A search was made for the biaxial strain in the (001) plane that brought the strain normal to the plane of CdTe (zinc blende) to 3.02 %, within 0.30 %, using calculations with PET-OMAD-S in UPET. Runs were possible only at the following settings: -2.4, -1.2, +1.2 and +2.4 %.

A first calculation was carried out at +1.2 % and gave −1.68 %. The current value was too low, and because a crystal that is stretched in a plane usually gets thinner across it, the search turned to the side this implied. At −2.4 % the result was 3.21 %. This value satisfied the tolerance set for the target, and the search finished after two runs in total.